The aim is to find, among 13 crystals that contain tin, a crystal with a phonon-limited resistivity at 300 K of 14.94 μΩ cm, accepted within 0.90 μΩ cm. Each candidate is calculated separately with PBEsol, using the unnamed code. For each candidate, the Drude plasma energy is already known from previous calculations and is listed below.

```json
[
  {"candidate": "AuSn", "structure": "NiAs type", "Drude plasma energy (eV)": 7.39},
  {"candidate": "NiAuSnSb", "structure": "P3m1", "Drude plasma energy (eV)": 5.99},
  {"candidate": "In2Ni2SnSb", "structure": "P-4m2", "Drude plasma energy (eV)": 4.84},
  {"candidate": "BaCuSn3", "structure": "I4mm", "Drude plasma energy (eV)": 4.61},
  {"candidate": "NiAuPdSn", "structure": "P3m1", "Drude plasma energy (eV)": 4.76},
  {"candidate": "AuPdSn4", "structure": "P4/mmm", "Drude plasma energy (eV)": 6.75},
  {"candidate": "CaGe2Sn2", "structure": "P-3m1", "Drude plasma energy (eV)": 4.25},
  {"candidate": "In2Au2SnSb", "structure": "P-4m2", "Drude plasma energy (eV)": 6.01},
  {"candidate": "SnAs", "structure": "rock salt", "Drude plasma energy (eV)": 8.87},
  {"candidate": "YSn3", "structure": "Cu3Au type", "Drude plasma energy (eV)": 7.50},
  {"candidate": "CuPdSnSb", "structure": "P3m1", "Drude plasma energy (eV)": 6.96},
  {"candidate": "Y3Mg2Sn", "structure": "P-3m1", "Drude plasma energy (eV)": 2.49},
  {"candidate": "Ag3Sn", "structure": "I4/mmm", "Drude plasma energy (eV)": 6.93}
]
```

Earlier results for crystals that contain tin show that those with a higher Drude plasma energy mostly have a lower phonon-limited resistivity at 300 K. The next candidate is chosen with this in mind. The first calculation is for NiAuPdSn. Its phonon-limited resistivity at 300 K comes out as 16.02 μΩ cm. To bring the value down, the next candidate should have a higher Drude plasma energy. The choice is In2Ni2SnSb, at 4.84 eV, which gives 14.36 μΩ cm. This value matches 14.94 μΩ cm within the tolerance, so this crystal is the one that was looked for.